Runs with r2SCAN in the unnamed plane-wave code determine at which share of Ga replaced by Al the lattice parameter a of GaInO3 (P6_3/mmc) comes to 3.321 Å, within 0.001 Å. The settings open to calculation are 0, 7.14, 12.5 and 25 %, and no others.

The first run, at 12.5 %, gives 3.312 Å. The result lies below the target, and a single run gives no direction. The run at 7.14 % gives 3.316 Å. By a straight line through the last two runs, the target lies near 0.4 %. At 0 %, the nearest available setting, the result is 3.321 Å. The result is within the tolerance, and the search stops.